Locating the biaxial strain in the (111) plane at which Nb3Sn (Cu3Au type) attains a given mean nearest-neighbour distance

The aim here is to find the biaxial strain in the (111) plane for which Nb3Sn (Cu3Au type) has a mean nearest-neighbour distance of 2.994 Å, within 0.003 Å, using SevenNet-l3i5 calculations in SevenNet 0.13.0. Runs are limited to -1.5, -1, -0.5 and 0 %, and no intermediate settings are available.

The first run, at -1.5 %, gives 2.954 Å. Physically, stretching a crystal usually moves its atoms apart. As the value so far is too low, the next run was made with -1 %, which yields 2.969 Å. From the last two runs, a linear estimate puts the target at roughly -0.17 %. The run at 0 %, the nearest available setting, gives 2.999 Å. The target lies between the results at -1 % and 0 %, so the next run is at -0.5 %, between them. It gives 2.984 Å. Between the neighbouring settings -0.5 % and 0 % the result passes the target of 2.994 Å, but neither of them falls within the tolerance. Of the two, 0 % comes closest, with 2.999 Å. Interpolating linearly, the target would be reached at about -0.17 %.